The target is an ionisation energy of 9.516 eV, within 0.200 eV. The candidates are 11 films that contain strontium. One candidate at a time is calculated with HISS in the unnamed plane-wave code. The crystal structures had been relaxed beforehand with HSE06. The following table shows the band gap for each candidate. The values come from earlier calculations.

```
candidate,crystal structure,film,band gap (eV)
Sr2MgSb2(100),Cmc2_1,9.5 Å,1.2
Sr2ZnAsP(110),Cmc2_1,8.2 Å,1.8
Sr2SnO4(110),Cmce,7.8 Å,4.8
Sr2TiO4(100),I4/mmm,5.8 Å,3.9
SrAlGaSe4(100),P4/nbm,3.8 Å,3.7
SrB2C2(101),I4/mcm,8.9 Å,1.4
SrGeF6(001),Fm-3m,12.6 Å,9.4
SrMg2As2(11-20),P-3m1,8.8 Å,2.2
SrTa2O6(11-20),P-31m,10.6 Å,6.7
SrS3(100),Aea2,10.1 Å,2.6
SrCa4O5(010),C2/m,3.4 Å,3.9
```

The choice of candidate follows a rule for films that contain strontium. In earlier results, a larger band gap mostly came with a higher ionisation energy. The calculation for SrCa4O5(010) comes first. Its ionisation energy is 4.995 eV. A result that is too low calls for a larger band gap. The candidate SrGeF6(001) has 9.4 eV. It yields 11.390 eV. The value is too high. The search moves to a smaller band gap. For SrTa2O6(11-20), with 6.7 eV, the result is 9.386 eV. The crystal matches the target within the tolerance. No further candidates are needed.